The question here is at which biaxial strain in the (0001) plane the maximum zone-centre phonon frequency without LO shift of BP (P-6m2) reaches 895.6 cm⁻¹, within 7.0 cm⁻¹. Calculations with rev-vdW-DF2 in VASP are used to answer it. Only the settings -2, -1, 0, +1 and +2 % can be used for the calculations.

The first run, at 0 %, gives 964.6 cm⁻¹. The result is too high. To see which way to move, a second run is made at -2 %, giving 1038.9 cm⁻¹. Drawing a straight line through the last two results gives about +1.9 % for the target. The closest setting that can be run is +2 %. It gives 894.5 cm⁻¹. That result is close enough to 895.6 cm⁻¹, and the search stops.